We search 9 crystals of space group P3m1 for a longitudinal speed of sound of 5.06 km/s, within 0.10 km/s, calculating one candidate after another with SevenNet-l3i5 as implemented in SevenNet 0.13.0.

From earlier calculations, we have the following values of mean nearest-neighbour distance for the candidates.

```
candidate  mean nearest-neighbour distance (Å)
Hg4SeS3                                  2.618
NbSiC2                                   1.951
ZrNbC                                    2.238
GaInBiAs                                 2.707
CrW7N8                                   2.126
Cd4SeS3                                  2.588
TiWC                                     2.110
Zn4SeS3                                  2.375
La5YO9                                   2.406
```

For crystals of space group P3m1, a larger mean nearest-neighbour distance has mostly gone along with a lower longitudinal speed of sound in earlier results. That trend guides which candidate to try.

The first candidate is Cd4SeS3, with a longitudinal speed of sound of 3.87 km/s. Since the result is below the target, the next candidate should have a smaller mean nearest-neighbour distance. We pick Zn4SeS3 (2.375 Å), which gives 4.85 km/s. The last result is too low, which points to a crystal with a smaller mean nearest-neighbour distance. For CrW7N8, with 2.126 Å, we get 5.04 km/s. It therefore matches the target of 5.06 km/s, and the search is complete.